At which pressure does the lattice parameter b of Ni2Pt2Si3Ge (Pm) reach 3.4595 Å, within 0.0040 Å? This is determined by calculations with PET-MAD-S 1.6 in UPET. Calculations can be carried out at 0, 2.5, 5, 7.5 and 10 GPa and at no other settings.

Run 1, at 0 GPa: 3.4862 Å.
Because pressure usually shortens the lattice parameters, and the value obtained so far is too high, the search was moved to 2.5 GPa. This run gave 3.4665 Å.
The value moved toward the target without reaching it. At 5 GPa, further along, 3.4486 Å is obtained.
The results for the neighbouring settings 2.5 GPa and 5 GPa enclose the target of 3.4595 Å, but neither lies within the tolerance, so no suitable setting was found. The nearer of the two is 2.5 GPa, which gave 3.4665 Å. Interpolating linearly, the target is reached at about 3.5 GPa.